## Finding a crystal with a target volume per atom among crystals that contain boron

The question here is which of 11 crystals that contain boron has a volume per atom of 8.31 Å³, within 0.50 Å³. The volume per atom was calculated with PBE in VASP 6.6.1, for one candidate at a time.

The following table gives the known mean atomic mass of each candidate.

| candidate | mean atomic mass (u) |
|---|---|
| NaB4 (P4mm) | 13.25 |
| B3As5 (I-43m) | 50.88 |
| B7Se (Pm-3m) | 19.33 |
| BaTl3B (P6_3/mmc) | 152.26 |
| YB (CsCl type) | 49.86 |
| BPO4 (I-4) | 17.63 |
| LiBH3 (Pm) | 4.15 |
| K2Ru2B (P4mm) | 58.23 |
| SiB5 (P-3m1) | 13.69 |
| WSi2B2 (P4mm) | 52.33 |
| Ga2BAs3 (Cmc2_1) | 62.50 |

For crystals that contain boron, earlier results indicate that the volume per atom is mostly larger where the mean atomic mass is higher. The choice of candidates follows this trend.

A first calculation for LiBH3 gives 7.47 Å³. Too low a value calls for a higher mean atomic mass. The next candidate is SiB5, at 13.69 u, and it gives 8.65 Å³. This crystal is the one we were looking for, and the search ends here.